## Finding the pressure that gives Zr2TiO6 (Immm) a chosen maximum zone-centre phonon frequency without LO shift

Let's find the pressure at which the maximum zone-centre phonon frequency without LO shift of Zr2TiO6 (Immm) hits 861.0 cm⁻¹, within 1.0 cm⁻¹. We use LAMMPS with rigid-ion Morse for each run. The settings we can run are 0, 1.5, 3 and 6 GPa, and those are the only ones available to us.

We begin at 6 GPa, which gives 884.4 cm⁻¹. Since the first run sat at one end of the range and its value was already too high, there is only one direction left to go. So we move to 3 GPa, which gives 872.9 cm⁻¹.

The linear estimate from the last two runs is about -0.1 GPa. We take 0 GPa, the nearest setting we have, which gives 861.0 cm⁻¹. This is close enough to 861.0 cm⁻¹, and we can stop after three runs.